Calculations with PBEsol in the unnamed plane-wave code are used to determine the isotropic strain at which the width of the top valence band of CdGa2Te4 (I-4) equals 1.18 eV, within a tolerance of 0.01 eV. The setup permits calculations at -2.25, -1.5, -0.75 and 0 %, and no other values can be chosen.

The run at 0 % serves as a starting point and gives 1.05 eV.

An extreme setting was tried first. Its result falls short of the target, which leaves settings on one side only. Next: -1.5 %, with 1.19 eV.

This result lies within the tolerance of the target, and the search ends here.